This section looks for a band gap of 2.60 eV among 10 crystals that contain selenium, with a tolerance of 0.10 eV. Calculations use HSEsol in VASP and are done one by one. The geometries used here come from a prior PBEsol relaxation.

The table below gives the known mean atomic mass for each candidate.

```
candidate	structure	mean atomic mass (u)
Na3PSe2S2	P2_1	40.25
Mg3ZnCd2Se3S3	P31m	58.02
Y3BiSeSO4	Amm2	65.07
LiCoSeO	R3m	40.21
CsKSe3	Cm	81.78
HgSn3Te3Se	Amm2	127.31
Cd8Se5S3	P2/m	86.89
AgBiSe2	R-3m	118.70
In2Ag2Te3Se	Pm	113.39
CoSe	NiAs type	68.95
```

Among crystals that contain selenium, earlier results link a higher mean atomic mass to a smaller band gap in most cases. We use this to choose.

The search begins with Cd8Se5S3. The calculated band gap is 0.44 eV. This is too low. A crystal with a lower mean atomic mass is next: LiCoSeO, with 40.21 u. It gives 2.53 eV. This meets the target of 2.60 eV. The search ends here.